Finding the strain along [100] under uniaxial stress at which SnPb2SeS2 (Imm2) reaches a target density

The aim is the strain along [100] under uniaxial stress that brings the density of SnPb2SeS2 (Imm2) to 7.172 g/cm³, within 0.005 g/cm³. Calculations with PBEsol in VASP 6.6.1 answer this. Computations were restricted to -2, -1, 0, +1 and +2 %.

A first run at 0 % gives 7.221 g/cm³.

The result is too high. It is known that stretching a crystal usually lowers its density, which points to +2 %. The run at +2 % gives 7.171 g/cm³. With 7.171 g/cm³ at +2 %, the target of 7.172 g/cm³ is reached after two runs.